Searching films with (11-20) faces for a wanted electron affinity

Among 9 films with (11-20) faces, the one with an electron affinity of 2.4 eV is to be found, to within 0.1 eV. The candidates are calculated one at a time in VASP with PBEsol. The table below gives the band gap for each candidate, as obtained in earlier calculations.

```
candidate	crystal structure	film	band gap (eV)
AlIn2P2N(11-20)	P3m1	7.7 Å	0.924
KBiS2(11-20)	R-3m	8.2 Å	2.033
B2SbAs(11-20)	R3m	3.5 Å	0.978
Y2SO2(11-20)	P-3m1	5.6 Å	2.062
Sn2PbSe3(11-20)	P-3m1	8.5 Å	0.688
Zn2Cd2SeS3(11-20)	R3m	6.0 Å	1.881
Ag2BrCl(11-20)	R-3m	5.9 Å	0.601
GaInBiSb(11-20)	R3m	4.5 Å	0.875
Ga3As2P(11-20)	P3m1	7.9 Å	0.968
```

Among films with (11-20) faces, a larger band gap has mostly been found together with a smaller electron affinity in earlier results. The search is guided by this rule.

To begin with, the electron affinity of AlIn2P2N(11-20) is calculated. It is 4.4 eV. This result is too high, so a crystal with a larger band gap is chosen next: Y2SO2(11-20), whose band gap is 2.062 eV. It gives 2.1 eV. If a straight line is drawn through the last two results, the target is expected at a band gap of about 1.914 eV. The closest candidate left is Zn2Cd2SeS3(11-20) (1.881 eV), for which 3.9 eV is obtained. A straight line through the last two results puts the target at a band gap of about 2.032 eV. Of the remaining candidates, KBiS2(11-20) comes nearest, with 2.033 eV, and gives 2.4 eV. This crystal is therefore the one that was looked for, and the search is complete.